Search for the share of Ga replaced by Al that gives GaN (wurtzite) a target mean nearest-neighbour distance

At which share of Ga replaced by Al does GaN (wurtzite) have a mean nearest-neighbour distance of 1.898 Å? A deviation of up to 0.002 Å is accepted. The search uses PBEsol calculations run in the unnamed code. Calculations can be performed at 0, 33.3, 66.7, 83.3 and 100 % and at no other setting.

The first setting is 100 %. It yields 1.892 Å. Run 1 used the outermost setting. The value was below the target. Settings past this end do not exist. The search therefore continues inward with 66.7 %. This run gives 1.899 Å. The target of 1.898 Å is met within the tolerance. The search stops here. An exact 1.898 Å would follow at roughly 71.5 %, by interpolation between runs.